We searched 14 crystals that contain yttrium for one with a shear modulus of 109.82 GPa, within 4.00 GPa, calculating the shear modulus of each candidate in turn with PET-OMAD-S in UPET.

We started from the volume per atom of the candidates, which earlier calculations had already provided, as given below.

<table>
<tr><th>candidate</th><th>structure</th><th>volume per atom (Å³)</th></tr>
<tr><td>Y3PbS4</td><td>Pm-3m</td><td>21.688</td></tr>
<tr><td>Y2TlAg</td><td>Heusler</td><td>24.574</td></tr>
<tr><td>YSc2InN4</td><td>R3m</td><td>12.258</td></tr>
<tr><td>YIn4N5</td><td>Immm</td><td>12.943</td></tr>
<tr><td>YSc2N3</td><td>P2_1/m</td><td>12.194</td></tr>
<tr><td>YScAl2Ga4N8</td><td>I-4m2</td><td>12.248</td></tr>
<tr><td>Y6ScGaN8</td><td>R-3m</td><td>13.259</td></tr>
<tr><td>YAlO3</td><td>P3m1</td><td>11.856</td></tr>
<tr><td>YMg2B6</td><td>R-3m</td><td>10.407</td></tr>
<tr><td>YNbSi4</td><td>Amm2</td><td>16.782</td></tr>
<tr><td>YInN2</td><td>P2_1/m</td><td>13.481</td></tr>
<tr><td>YSc3InN5</td><td>Cm</td><td>12.055</td></tr>
<tr><td>Y3Sc2Al3N8</td><td>Cm</td><td>11.312</td></tr>
<tr><td>YAlInN3</td><td>Cm</td><td>14.173</td></tr>
</table>

The choice of the next candidate followed earlier results for crystals that contain yttrium, in which a larger volume per atom was mostly accompanied by a lower shear modulus. First, YMg2B6 was calculated, giving a shear modulus of 125.90 GPa. That was too high, so a crystal with a larger volume per atom came next: YSc2N3, whose volume per atom was 12.194 Å³. It gave 141.07 GPa. YSc2N3 did not follow the rule of thumb, and its result ended further from the target. The volume per atom therefore did not fully decide the outcome, and we carried on. Since the value was too high, the next candidate had a larger volume per atom. This was YAlInN3, with a volume per atom of 14.173 Å³, and it gave 47.88 GPa. A linear estimate based on the last two results gave a volume per atom of about 12.858 Å³. YIn4N5, with 12.943 Å³, came nearest of the candidates left and gave 91.70 GPa. From the last two results, a linear estimate pointed to a volume per atom of about 12.434 Å³. Among the remaining candidates, YSc2InN4 was closest, with 12.258 Å³, and its result was 112.41 GPa. This was the crystal in question, found after five runs.